The aim here is to find the biaxial strain in the (001) plane at which Cd6TeSe2S3 (Cm) has an in-plane stress of -0.518 GPa, within 0.100 GPa. The in-plane stress was calculated with Stillinger-Weber in LAMMPS. Runs could be performed only at -1, -0.5, +0.5 and +1 %.

At +1 %, the first calculation yields 1.022 GPa.

At this point the value is too high. It is known that more stretching needs more tensile stress. Following this, we chose +0.5 %, which gives 0.518 GPa.

A straight line through the last two runs reaches the target at about -0.53 %. The nearest available setting is -0.5 %, which gives -0.545 GPa.

With this, the target of -0.518 GPa is met within the tolerance, and the search is finished after three runs.